I searched 11 crystals of space group P-3m1 for a density of states near the Fermi level of 0.354 states/eV per atom, allowing 0.020 states/eV per atom either way, calculating one candidate at a time with r2SCAN in VASP. All structures come from an earlier relaxation with LDA, and I used them as they were.

Here are the candidates with their mean atomic mass, which I had before the search.

```
candidate,mean atomic mass (u)
NbAlN2,37
Ti3WN4,48
Nb2Te,104
Zr2MoN3,53
TiTaCrC,73
CoPd,83
TaCrWC,107
Zr2HfN3,67
Tl2PdSi2,114
Co2PdSi6,44
Al2PdSi2,43
```

For crystals of space group P-3m1, the earlier data suggest a pattern: the mean atomic mass and the density of states near the Fermi level mostly rise together. So when I needed a higher density of states near the Fermi level, I looked at candidates with a higher mean atomic mass. The first candidate was Zr2MoN3. Its density of states near the Fermi level came out as 0.471 states/eV per atom. The value lies above the target, so I went on to Al2PdSi2, whose mean atomic mass is lower (43 u). It gave 0.286 states/eV per atom. The last two results place the target at a mean atomic mass of about 47 u on a straight line. Nearest among the remaining crystals is Ti3WN4 (48 u), which gave 0.362 states/eV per atom. That matches the target of 0.354 states/eV per atom within the tolerance, which makes this crystal the one sought. The search took three runs.